## A search among crystals that contain gallium for a chosen minimum direct gap

Calculations in VASP 6.6.1 with revPBE+D3(BJ) give the minimum direct gap of one candidate at a time. The search covers 10 crystals that contain gallium. The target is 2.818 eV, within 0.080 eV. All structures come from an earlier relaxation with PBEsol.

Known beforehand is the mean atomic mass of each candidate:

| candidate | structure | mean atomic mass (u) |
|---|---|---|
| AlGa4As5 | Imm2 | 68.05 |
| GaInP2 | P3m1 | 61.62 |
| Al3Ga2InAs6 | Cm | 65.40 |
| AlGa2InO6 | R3 | 37.72 |
| GaP | R-3m | 50.35 |
| GaInO3 | C2/m | 46.51 |
| GaInN2 | P3m1 | 53.14 |
| Ga2O3 | C2/m | 37.49 |
| GaAlN2 | P3m1 | 31.18 |
| Ga2SeS | Pmn2_1 | 62.62 |

For crystals that contain gallium, earlier results help. When the mean atomic mass is higher, the minimum direct gap is mostly smaller. The choice follows this trend.

For Al3Ga2InAs6, the first candidate, the calculation gives 0.751 eV. This falls short. A lower mean atomic mass should help, so AlGa2InO6 is tried. Its mean atomic mass is 37.72 u, its result 2.865 eV. Close enough. This is the crystal with a result near 2.818 eV, and no more candidates are needed.